The question addressed here is at which biaxial strain in the (100) plane the density of Ti3MoSi3Ge (Pmm2) comes to 5.603 g/cm³ within 0.006 g/cm³. Calculations with PBEsol in SIESTA 5.4.2 provide the answer. Calculations are available only at the settings 0, +0.8, +1.6 and +2.4 %.

The first run, at 0 %, gives 5.651 g/cm³. It is known that stretching a crystal usually lowers its density. As the result so far is too high, the search moves to +1.6 %, where the value is 5.565 g/cm³. A linear estimate from the last two results places the target near +0.89 %. The closest setting available, +0.8 %, yields 5.605 g/cm³. This satisfies the tolerance, which concludes the search.

All runs described above appear in the table below, in the order of their execution.

```
strain (%)  density (g/cm³)
0                     5.651
1.6                   5.565
0.8                   5.605
```